We search 12 crystals of space group P1 for a band gap of 1.258 eV, within 0.100 eV, calculating one candidate after another with PBEsol as implemented in VASP 6.6.1.

From earlier calculations, we have the following values of mean nearest-neighbour distance for the candidates.

| candidate | mean nearest-neighbour distance (Å) |
|---|---|
| Zn4Cd8Te4Se3S5 | 2.4992 |
| CdAg2HgAs2S6 | 2.3518 |
| SiGe2SnO8 | 1.7162 |
| AlGa2InSb4 | 2.6729 |
| ZrTi2Si3O12 | 1.6826 |
| Cd2GeSnP4 | 2.3979 |
| Si2As3PO14 | 1.6588 |
| Mg3Zn2Cd5Se4S6 | 2.4469 |
| Li4SiGeS6 | 2.2193 |
| Cd4Si3GeN8 | 1.8805 |
| HfSi4GeN8 | 1.7596 |
| In2SbAs | 2.6827 |

The choice is guided by earlier results for crystals of space group P1: those whose mean nearest-neighbour distance is larger mostly have a band gap that is smaller.

Our first calculation, for Cd2GeSnP4, yields 0.000 eV. With the result below the target, we try Cd4Si3GeN8, whose mean nearest-neighbour distance of 1.8805 Å is smaller. Its result is 1.515 eV. Since the result is above the target, the next candidate should have a larger mean nearest-neighbour distance. We pick Li4SiGeS6 (2.2193 Å), which gives 2.605 eV. The outcome for Li4SiGeS6 runs against the rule of thumb, so the mean nearest-neighbour distance cannot be all that matters. We proceed with the remaining candidates. Since the result is above the target, the next candidate should have a larger mean nearest-neighbour distance. We pick CdAg2HgAs2S6 (2.3518 Å), which gives 1.232 eV. This crystal fits the target of 1.258 eV, which ends the search.